Calculations with PBE+D3 in VASP are used to find the biaxial strain in the (111) plane at which SrTe (rock salt) has an electronic permittivity of 6.18, within 0.01. These calculations start from structures relaxed with another method, PBEsol. Runs are available only at the following settings: -3.6, -2.4, -1.2 and 0 %.

The first run, at -2.4 %, gives 6.25. The value is above the target, and the direction is not yet known. A second run is made at -3.6 %, giving 6.34. The last two runs define a straight line that meets the target at about -1.5 %. The nearest possible setting, -1.2 %, yields 6.18. This value is close enough to the target, and the search stops here.